The aim is to find, among 13 crystals of space group C2, one with a volume per atom of 11.70 Å³, within 0.50 Å³. Candidates are calculated one at a time with PBEsol in VASP 6.6.1.

For every candidate, the mean atomic mass is known in advance:

```
candidate      mean atomic mass (u)
AlGa3Ag4Se8                    81.2
Ga3As2PO12                     32.3
TiSi3O8                        21.7
Zn4Ge2SnPbAs8                  83.3
Si3Ge3P8                       39.3
SiC3O8                         16.0
ZrTiSi2Ge2                     56.8
Al2CdTe2Se2                    82.8
Li2Ga2TeSe3                    64.7
HfTi5C2N2                      47.0
Ni3Sb2PCl                      69.4
Mg3Zn3Al4N8                    27.2
Al2In5N7                       51.9
```

Among crystals of space group C2, a higher mean atomic mass has mostly gone with a larger volume per atom in earlier results. The search uses this as a guide.

Al2In5N7 is the first candidate. Its volume per atom is 13.85 Å³. Since the result is too high, HfTi5C2N2 is chosen for its lower mean atomic mass (47.0 u). It gives 11.76 Å³. That value lies within the tolerance, and the search among crystals ends here after two runs.